### Finding the share of Mg replaced by Zn that gives Mg2SeS (I-42d) a chosen refractive index

We seek the share of Mg replaced by Zn at which Mg2SeS (I-42d) has a refractive index of 2.47, within 0.02. The calculations use PBEsol in the unnamed plane-wave code. We can run the calculation at 0, 25, 50, 75 and 100 %, and at no other setting.

A run at 0 % comes first. It returns 2.11. An extreme setting was tried first. The value there is too low. Only one direction is left open. Setting 50 % is run next. It yields 2.34.

A straight line through the last two runs reaches the target at about 78 %. The nearest available setting is 75 %. It gives 2.47. This is within the tolerance. The search ends.

All runs from the steps above are collected below in the order in which they were made.

```
share replaced (%)  long-wavelength refractive index
0                                               2.11
50                                              2.34
75                                              2.47
```